Matching a given phonon-limited resistivity at 300 K among crystals of two elements

The phonon-limited resistivity at 300 K of 8 crystals of two elements is calculated one candidate at a time, with PBEsol in the unnamed code, until one comes within 0.50 μΩ cm of 7.98 μΩ cm. Earlier calculations give the following values of Drude plasma energy for the candidates.

```
candidate	Drude plasma energy (eV)
IrO2 (rutile)	3.940
Ta2W (I4/mmm)	7.299
WSi (WC type)	3.852
InAu5 (R32)	7.503
Cu5Ag (P4/mmm)	8.484
TiMo (P2_1/m)	5.316
AuPd (P4/mmm)	6.578
OsSi (CsCl type)	6.161
```

In selecting candidates, use was made of the observation that crystals of two elements with a higher Drude plasma energy mostly have a lower phonon-limited resistivity at 300 K, according to earlier results. For the first candidate, TiMo, the phonon-limited resistivity at 300 K comes out as 25.17 μΩ cm. To lower the result, a candidate with a higher Drude plasma energy is selected: Cu5Ag (8.484 eV), giving 2.17 μΩ cm. By a straight line through the last two points, the target corresponds to a Drude plasma energy of about 7.684 eV. InAu5, with 7.503 eV, is the closest of the remaining crystals and gives 8.05 μΩ cm. Its value lies within the tolerance, and it is thus the crystal sought.